Finding the biaxial strain in the (010) plane at which Cd8Ni3Ir3 (C2/m) reaches a target density

We want to know at which biaxial strain in the (010) plane the density of Cd8Ni3Ir3 (C2/m) comes to 10.986 g/cm³, allowing 0.009 g/cm³ either way. SevenNet-0 calculations in SevenNet 0.13.0 will tell us. Keep in mind that runs exist for 0, +0.8, +1.6 and +2.4 % only.

Starting at 0 %, we obtain 11.053 g/cm³.
So far the value is too high. Since stretching a crystal usually lowers its density, the next run uses +1.6 %, which gives 10.929 g/cm³.
A linear estimate based on the last two runs points to about +0.86 %. We take the nearest available setting, +0.8 %, which gives 10.988 g/cm³.
That meets the target of 10.986 g/cm³ within the tolerance, and the search ends.